Among 11 crystals that contain tantalum, the aim is to find one with a formation energy of -1.31 eV/atom, within 0.07 eV/atom, calculating one candidate at a time with PBEsol in Quantum ESPRESSO 7.5. For each candidate, the mean nearest-neighbour distance is already known from earlier calculations and is given in the following table.

| candidate | structure | mean nearest-neighbour distance (Å) |
|---|---|---|
| Ta2NbV3N6 | P-6 | 1.9712 |
| Ta3Nb2N5 | P-6m2 | 2.2119 |
| Ta2CoCu | P4/mmm | 2.6885 |
| Ba2ZrTaO6 | Fm-3m | 2.2035 |
| ZrTaCN | P3m1 | 2.2542 |
| TiTaMo2 | Pmmm | 2.6927 |
| Ta5Nb | R-3m | 2.8133 |
| TaAs | P-62m | 2.5128 |
| TaSb3O8F4 | Fmmm | 1.9355 |
| TaSiAs | P4/nmm | 2.5958 |
| Ta2W3 | Fmmm | 2.7300 |

As earlier results for crystals that contain tantalum show, those with a larger mean nearest-neighbour distance tend to have a higher formation energy, which serves as a guide in choosing candidates. With TaAs as the first candidate, the result is 0.07 eV/atom. Next comes Ba2ZrTaO6, chosen for its smaller mean nearest-neighbour distance of 2.2035 Å because the last result was too high, and it yields -3.19 eV/atom. To bring the value up, the next candidate is ZrTaCN, whose mean nearest-neighbour distance is larger at 2.2542 Å. The result is -1.20 eV/atom. Since the value is too high, a crystal with a smaller mean nearest-neighbour distance is chosen next. This is Ta3Nb2N5, with 2.2119 Å, and it gives -1.38 eV/atom. Here the tolerance is met, and this crystal is the one that was looked for.